The question is at which share of Eu replaced by Lu the lattice parameter a of Eu2CdHg (Heusler) reaches 5.2459 Å, within 0.0200 Å. We answer it with MACE-MPA-0 calculations in MACE. Only the settings 0, 25, 50, 75 and 100 % can be used here, so any value in between has to be judged from these runs.

We start at 0 %. This gives 5.5715 Å. Starting from an extreme setting, the first result was too high. Settings on that side are exhausted by definition, so we move inward to 25 %. The result there is 5.4510 Å.

A straight line through the last two runs reaches the target at about 68 %. The nearest available setting is 75 %, which gives 5.2537 Å. That result is close enough to the target, and the search ends.